We want to find the strain along [001] under uniaxial stress at which the minimum direct gap of SrCaO4 (I422) reaches 5.332 eV, within 0.020 eV. We answer this with calculations using HSE06@PBE in GPAW 26.7.0. The relaxation of the structures was done beforehand, with PBEsol. Only the following settings are possible for the runs: -1.5, 0, +1.5 and +3 %.

We begin with a run at 0 %. It gives 5.202 eV. The value is too low. With only one run, we do not know which direction helps. We try +1.5 % next and get 5.042 eV. A straight line through the last two runs reaches the target at about -1.2 %. The nearest setting we can use is -1.5 %. It gives 5.342 eV. So the target of 5.332 eV is met within the tolerance. It took three runs.